## The transverse speed of sound across crystals of space group R3m: finding a match to a target

The task is to find, among 11 crystals of space group R3m, a crystal whose transverse speed of sound is 3.79 km/s to within 0.09 km/s. Candidates are computed one by one with SevenNet-l3i5 in SevenNet. We already have the mean atomic mass for all candidates. These values are listed here.

```json
[
  {"candidate": "SiSn2Pb", "mean atomic mass (u)": 118.2},
  {"candidate": "HfCrCN", "mean atomic mass (u)": 64.1},
  {"candidate": "AlCdSbSe", "mean atomic mass (u)": 85.0},
  {"candidate": "GaCdSbSe", "mean atomic mass (u)": 95.7},
  {"candidate": "MgZn3Se2S2", "mean atomic mass (u)": 55.3},
  {"candidate": "Zr2Hf3C4N", "mean atomic mass (u)": 78.0},
  {"candidate": "ZrNbSiC", "mean atomic mass (u)": 56.1},
  {"candidate": "InCdSbSe", "mean atomic mass (u)": 107.0},
  {"candidate": "Zr5AlSiC3", "mean atomic mass (u)": 54.7},
  {"candidate": "CaZrPd2Sn2", "mean atomic mass (u)": 96.9},
  {"candidate": "Ti3Co8Mo", "mean atomic mass (u)": 59.3}
]
```

Earlier results for crystals of space group R3m show that those with a higher mean atomic mass mostly have a lower transverse speed of sound. This guides the choice of the next candidate. Our first choice is SiSn2Pb. Its transverse speed of sound is 1.45 km/s. Too low. The next candidate, Ti3Co8Mo, has a lower mean atomic mass (59.3 u) and gives 3.12 km/s. To bring the value up, we pick Zr5AlSiC3, whose mean atomic mass of 54.7 u is lower. This yields 3.83 km/s. Since the result lies within the tolerance, this is the crystal sought and no further candidates need checking.